Looking for the pressure that puts the lattice parameter c of CsLuMn2O6 (P-6m2) at 4.77 Å to within 0.01 Å, using PBE calculations in VASP. The available settings are limited to 0, 1.5, 3 and 6 GPa, and the answer must be sought among these.

First run at 3 GPa: 4.82 Å.

6 GPa is the next setting to try, since the current value is too high and pressure usually shortens the lattice parameters. It comes out at 4.77 Å. That is within the tolerance, so the search stops here after two runs.